Calculations with r2SCAN in GPAW are used to search 13 crystals of four elements. The target is a band gap of 1.44 eV, with a tolerance of 0.10 eV. One candidate is calculated at a time. The formation energy of each candidate is known from earlier calculations. The values are listed below.

```
candidate     structure  formation energy (eV/atom)
Cs4SnPb3Br12      Im-3m                     -1.5683
GaIn3Te2S2         F222                     -0.3920
InTlAg2S4           I-4                     -0.4210
Al4NiPt2Ru         Cmmm                     -0.8779
YAlIn2N4             P1                     -0.8066
TaWMoP3            Amm2                     -0.7136
SrHf2PbO6        P4/mmm                     -3.1621
Ti2AlW2C3          P3m1                     -0.5058
Si4Ge6SnPb           Pm                      0.0953
Cs2TaAgS4          Fddd                     -1.2947
TiNbCN               Cm                     -1.2417
LuHfNO2            Pmma                     -2.6375
TiNbSiGe           Pmm2                     -0.4207
```

Among crystals of four elements, a higher formation energy mostly goes with a smaller band gap. We use this to guide the search.

1. The starting candidate is SrHf2PbO6. The value obtained is 3.69 eV.
2. The value is too high. A higher formation energy is called for, so Cs4SnPb3Br12 comes next (-1.5683 eV/atom). The result is 1.56 eV.
3. On a linear estimate, the target corresponds to a formation energy of about -1.4785 eV/atom. The nearest remaining candidate is Cs2TaAgS4, with a formation energy of -1.2947 eV/atom. It yields 2.87 eV.
4. The rule of thumb fails for Cs2TaAgS4. Its result lies further from the target. So the formation energy is only a partial guide, and the search continues. Since the result is above the target, GaIn3Te2S2 is chosen next for its higher formation energy of -0.3920 eV/atom. Its result is 0.19 eV.
5. Drawing a straight line through the last two points, we expect the target at a formation energy of roughly -0.8130 eV/atom. We take YAlIn2N4 (-0.8066 eV/atom), the nearest remaining. The result is 1.35 eV.

This is the crystal we were looking for.